Calculations with PBEsol in VASP were used to find the biaxial strain in the (11-20) plane giving Y2ScInN4 (R3m) a density of 6.450 g/cm³, within 0.020 g/cm³. Runs were possible only at the following settings: -2.4, -1.2, 0, +1.2 and +2.4 %.

At +1.2 %, the first run gave 6.146 g/cm³. The next setting, −1.2 %, was chosen on the side indicated by the fact that stretching a crystal usually lowers its density, as the value so far was too low. It gave 6.357 g/cm³.

The last two runs, joined by a straight line, met the target near −2.3 %. The next run used −2.4 %, as near as was available, and gave 6.463 g/cm³. This was within the tolerance, and the search ended after three runs.